The search determines the pressure at which the density of Ti2VCu3 (P3m1) reaches 7.678 g/cm³ to within 0.020 g/cm³, using LDA calculations in VASP 6.6.1. The runs are restricted to 0, 2, 4, 6 and 8 GPa.

At 0 GPa the result is 7.327 g/cm³. The result is too low, and because pressure raises the density, the correction points toward 2 GPa. The run there gives 7.421 g/cm³. By a straight line through the two latest runs, the target lies at about 7.5 GPa, so 8 GPa is next, giving 7.681 g/cm³. This meets the target within the tolerance and concludes the search.